Exercise: search 14 crystals of four elements for a maximum zone-centre phonon frequency without LO shift of 402.5 cm⁻¹. The tolerance is 20.0 cm⁻¹. We calculate one candidate at a time with MACE-MPA-0 in MACE 0.3.16. Each candidate's mean atomic mass is given below. These values are known before the search begins.

<table>
<tr><th>candidate</th><th>mean atomic mass (u)</th></tr>
<tr><td>Li4GaIn2As (R-3m)</td><td>50</td></tr>
<tr><td>ZrHfPb2O6 (I4/m)</td><td>78</td></tr>
<tr><td>Sr2ScNbO6 (I4/m)</td><td>41</td></tr>
<tr><td>Al2GaAsN2 (P2_1)</td><td>38</td></tr>
<tr><td>KLaRu2O6 (I-42m)</td><td>48</td></tr>
<tr><td>NiPt2IrSi4 (Pm)</td><td>94</td></tr>
<tr><td>KNaTa2O6 (Amm2)</td><td>52</td></tr>
<tr><td>Ni3IrSi3Ge (Pm)</td><td>66</td></tr>
<tr><td>TiTaCuRu (F-43m)</td><td>98</td></tr>
<tr><td>Y2ScInN4 (R-3m)</td><td>49</td></tr>
<tr><td>HfTaNb2C4 (C2/m)</td><td>74</td></tr>
<tr><td>In2Ag4SnSb (Pmm2)</td><td>113</td></tr>
<tr><td>YSc2InN4 (P2/m)</td><td>44</td></tr>
<tr><td>HfTa2NbN4 (P2/m)</td><td>86</td></tr>
</table>

Earlier results give us a guide for crystals of four elements. In them, the mean atomic mass and the maximum zone-centre phonon frequency without LO shift mostly move in opposite directions. So a higher mean atomic mass points to a lower maximum zone-centre phonon frequency without LO shift.

1. The first candidate is YSc2InN4. Its maximum zone-centre phonon frequency without LO shift comes out as 582.9 cm⁻¹.
2. The result exceeds the target. The next candidate should have a higher mean atomic mass. We take HfTaNb2C4, whose mean atomic mass is 74 u, and obtain 681.0 cm⁻¹.
3. For HfTaNb2C4, the value went the wrong way. So the mean atomic mass does not fully determine the outcome. The search goes on. We are above the target. We therefore move to a higher mean atomic mass. The candidate In2Ag4SnSb has 113 u and gives 134.0 cm⁻¹.
4. From the last two points, a straight line predicts a mean atomic mass of roughly 94 u. The nearest remaining crystal is NiPt2IrSi4, with 94 u. It yields 415.0 cm⁻¹.

The tolerance is met. We have found the crystal after four runs.